# Finding the pressure that gives NaLiNb2O6 (R3) a target minimum direct gap

We want the minimum direct gap of NaLiNb2O6 (R3) to come to 3.22 eV, give or take 0.01 eV, and we look for the pressure that does this. Each run is a PBEsol calculation in VASP. Our choice is restricted to 0, 1.5, 3, 4.5 and 6 GPa, because these are the only settings at which a run can be done.

Our first calculation is at 0 GPa. It gives 3.16 eV. The first run used a setting at one end of the range, and its value came out too low. That leaves only settings on one side, so the next run uses 1.5 GPa, which gives 3.18 eV.

Fitting a straight line through the last two results gives about 4.5 GPa. The next run is at 4.5 GPa, as close as we can get, and it gives 3.22 eV. That is within the tolerance, and the search ends here.